# Finding the biaxial strain in its plane that gives WMoS4 (single layer) a chosen maximum zone-centre phonon frequency without LO shift

At which biaxial strain in its plane does the maximum zone-centre phonon frequency without LO shift of WMoS4 (single layer) reach 456 cm⁻¹, to within 1 cm⁻¹? Calculations with PBE in VASP 6.6.1 are used to find out. Runs are possible at -2, -1, 0, +1 and +2 % and at no other settings.

A first calculation at 0 % yields 447 cm⁻¹. The value is too low. A single run cannot tell us in which direction to move, so we try +1 % next, which gives 442 cm⁻¹. A straight line through the last two runs reaches the target at about -1.8 %. The nearest available setting is -2 %, which gives 456 cm⁻¹. The result falls within the tolerance, so no further runs are needed. In all, three runs were made.